# Searching among crystals with the cubic perovskite structure for a chosen elastic constant C12

Goal: find which of 12 crystals with the cubic perovskite structure has an elastic constant C12 of 102.3 GPa, within 5.0 GPa. We calculate the elastic constant C12 one candidate at a time with MACE-MPA-0 in MACE. Below, the table gives each candidate with its mean nearest-neighbour distance from earlier calculations.

```
candidate  mean nearest-neighbour distance (Å)
LuGaO3                                    2.06
CaGeO3                                    2.05
NaNbO3                                    2.17
MgTiO3                                    2.08
CsPbBr3                                   3.26
CsMnF3                                    2.39
CsPbCl3                                   3.11
PbZrO3                                    2.28
HfSnO3                                    2.24
SrNbO3                                    2.21
SrRuO3                                    2.16
LaAlO3                                    2.07
```

Earlier results for crystals with the cubic perovskite structure show that those with a larger mean nearest-neighbour distance mostly have a lower elastic constant C12. This guides the choice of candidates.

We begin the search at NaNbO3, which yields 76.1 GPa.

Too low. We pick LuGaO3 with a smaller mean nearest-neighbour distance of 2.06 Å and obtain 126.5 GPa.

Linear estimate: a mean nearest-neighbour distance of about 2.11 Å. Nearest remaining candidate: MgTiO3 (2.08 Å). Result: 98.9 GPa.

This crystal fits 102.3 GPa, so the search closes after three runs.